# Worked example: which biaxial strain in the (11-20) plane yields the wanted density for InTlS2 (P6_3/mmc)

We want the biaxial strain in the (11-20) plane at which InTlS2 (P6_3/mmc) has a density of 6.90 g/cm³. A deviation of up to 0.01 g/cm³ is acceptable. The calculations use PBEsol in VASP. The allowed settings are -1, 0, +1 and +2 %, and no others.

A first calculation at 0 % yields 6.82 g/cm³. The value so far is too low. We know that stretching a crystal usually lowers its density. This tells us which side to search. The next setting is -1 %, and it gives 6.90 g/cm³. The tolerance is met. The search took two runs.